**Finding a crystal with a target shear modulus among crystals that contain yttrium**

Using Quantum ESPRESSO 7.5 at the PBEsol level, I search 11 crystals that contain yttrium for a shear modulus of 21 GPa, with a tolerance of 2 GPa, calculating one candidate at a time.

The mean nearest-neighbour distance of each candidate is known from earlier calculations and is listed in the table below.

```
candidate	structure	mean nearest-neighbour distance (Å)
YInN2	P-4m2	2.20
YInAg2	Heusler	2.98
YScSi2O7	C2	1.73
Y2ScAlO6	R-3	1.98
Y2TlAg	Heusler	3.18
YAlN2	P3m1	2.00
YAs	rock salt	2.88
NaYS2	R-3m	2.77
Y2AlN3	P-3m1	2.28
LaYRu4Si4	Cmmm	2.53
CsYTe2	R-3m	3.24
```

For crystals that contain yttrium, earlier results indicate that the shear modulus is mostly lower where the mean nearest-neighbour distance is larger. This guides my choice.

1. A first calculation for YInAg2 yields 29 GPa.
2. With the result above the target, I move to Y2TlAg, whose mean nearest-neighbour distance of 3.18 Å is larger. The calculation gives 29 GPa.
3. The result exceeds the target. I therefore choose CsYTe2, whose mean nearest-neighbour distance is larger at 3.24 Å, and obtain 17 GPa.

I stopped the search once no untried candidate remained with mean nearest-neighbour distance between 3.18 Å and 3.24 Å, the range implied by my results and by the search rule. In total I made three runs. The closest I came was CsYTe2's 17 GPa.